Choice of biaxial strain in the (100) plane to reach a specified density of states near the Fermi level for PdPt3Si3Ge (Pm)

The aim is to find the biaxial strain in the (100) plane at which the density of states near the Fermi level of PdPt3Si3Ge (Pm) reaches 0.305 states/eV per atom, to within 0.006 states/eV per atom. This is answered with PBEsol calculations in CP2K 2026.2. Calculations can be run only at the following settings: 0, +1.5, +3 and +4.5 %.

Starting at +4.5 % yields 0.362 states/eV per atom. Next is +1.5 %, which gives 0.266 states/eV per atom. It was chosen because the first run, at an extreme of the range, gave a value above the target, so only one side of the range was left to search.

A straight line through the last two runs reaches the target at about +2.7 %. The nearest available setting is +3 %, which gives 0.303 states/eV per atom. The result is within tolerance, which concludes the search.